The task is to find the strain along [0001] under uniaxial stress giving HfWN2 (P-6m2) a density of 15.35 g/cm³, to within 0.01 g/cm³. Runs are done with PET-MAD-S 1.6 in UPET 0.3.1. At present, runs can be done only at -2.4, -1.6, -0.8 and 0 %.

Run 1 at 0 % gives 15.27 g/cm³. The value so far is too low. Since stretching a crystal usually lowers its density, the next run used -1.6 %, which gave 15.43 g/cm³.

A straight line through the last two runs reaches the target at about -0.80 %. The nearest available setting, -0.8 %, gives 15.35 g/cm³. The result meets the target of 15.35 g/cm³ within tolerance, and the search is complete.